The question is which of 14 crystals of space group P3m1 has a Young's modulus of 70.1 GPa, to within 10.0 GPa. To answer it, we calculate the Young's modulus candidate by candidate, using PET-OMat-S in UPET.

Before we start, it helps to look at the volume per atom of each candidate. These values come from earlier calculations:

\begin{tabular}{lr}
\hline
candidate & volume per atom (Å³) \\
\hline
Al4In4Sb5As3 & 30.692 \\
GeSn2Te2Se & 30.031 \\
KNaSi7 & 19.987 \\
TaWC & 13.279 \\
MgCdCo2O4 & 13.418 \\
EuSnN2 & 18.474 \\
Zr3TiRe8 & 17.309 \\
Ta2CrMoN4 & 12.161 \\
Co2CuAg & 12.958 \\
Zn8Se3S5 & 21.454 \\
Sr2SbCl & 40.623 \\
VGaSiC & 15.072 \\
MgCd7Se8 & 29.527 \\
ZrTiVN3 & 10.189 \\
\hline
\end{tabular}

Earlier results for crystals of space group P3m1 show that those with a larger volume per atom mostly have a lower Young's modulus. We use this to guide our choice.

First we calculate VGaSiC and get a Young's modulus of 53.9 GPa.

The value is below the target. We move to a smaller volume per atom and pick TaWC, with 13.279 Å³, which gives 327.9 GPa.

To bring the value down, we go to a crystal with a larger volume per atom: MgCdCo2O4, at 13.418 Å³. This gives 70.2 GPa.

That is the crystal we wanted. The search ends here.